This search looks for a crystal among 12 films that contain gallium whose electron affinity comes to 4.136 eV, to within 0.040 eV. Each is calculated in turn with PBE+D3 in GPAW 26.7.0. Before this step, each structure was relaxed with PBEsol. Band gap of the candidates, from earlier calculations:

| candidate | crystal structure | film | band gap (eV) |
|---|---|---|---|
| Al3Ga2As3P2(010) | Cm | 5.9 Å | 0.33 |
| AlGaInP3(11-20) | P3m1 | 4.0 Å | 1.98 |
| GaInBP3(11-20) | P3m1 | 7.5 Å | 0.91 |
| Ga5AsP4(010) | Cm | 7.8 Å | 1.17 |
| AlGaPN(010) | Cm | 5.2 Å | 1.29 |
| GaBSb2(11-20) | P3m1 | 4.0 Å | 0.90 |
| GaInN2(010) | Pmc2_1 | 5.8 Å | 0.97 |
| GaAlSb2(11-20) | R3m | 8.7 Å | 0.65 |
| AlGa2As2P(100) | I-4m2 | 7.9 Å | 1.08 |
| AlGa2SbP2(11-20) | P3m1 | 6.0 Å | 0.21 |
| Ga3As2P(100) | Imm2 | 7.9 Å | 1.10 |
| GaIn2P3(11-20) | P3m1 | 4.1 Å | 1.88 |

Earlier results for films that contain gallium show that a larger band gap mostly comes with a smaller electron affinity. This guides the choice of candidate.

1. Starting point AlGaInP3(11-20), result 3.718 eV.
2. This lies below the target. A crystal with a smaller band gap is tried next: AlGaPN(010), at 1.29 eV. The result is 3.904 eV.
3. Linear estimate: band gap near 0.43 eV. Al3Ga2As3P2(010), at 0.33 eV, is nearest among those left and gives 5.030 eV.
4. Result too high. Next candidate Ga5AsP4(010), band gap 1.17 eV, larger than before. Result 4.117 eV.

Result for Ga5AsP4(010), 4.117 eV, satisfies the target of 4.136 eV after four runs.